For AlAs (zinc blende), I determine with G0W0@PBE calculations in ABINIT the strain along [111] under uniaxial stress at which the band gap comes to 1.98 eV within 0.01 eV. For the crystal structures, I relied on a prior relaxation performed with PBEsol. I could only run calculations at -3, -2, -1 and 0 %, so the answer is restricted to these settings.

My first run, at -2 %, gives 1.89 eV. The value so far falls short of the target. To find the right direction, I make a second run at -3 % and find 1.79 eV. A straight line through the last two runs reaches the target at about -1.1 %. The nearest available setting is -1 %, which gives 1.98 eV. This matches the target of 1.98 eV within the tolerance, so I stopped the search after three runs.